## CaMg2Bi2 (P-3m1): the mean nearest-neighbour distance as a function of the strain along [1-100] under uniaxial stress

For CaMg2Bi2 (P-3m1), the mean nearest-neighbour distance is to be brought to 2.989 Å, within 0.001 Å, by varying the strain along [1-100] under uniaxial stress. Calculations with r2SCAN in VASP 6.6.1 supply the values. The accessible settings are limited to -1, -0.5, 0, +0.5 and +1 %.

Run one is made at 0 % and gives 2.996 Å. The current result is too high, and stretching a crystal usually moves its atoms apart. This points to -0.5 % as the next setting. The run there gives 2.989 Å. This is within the tolerance, and the search ends.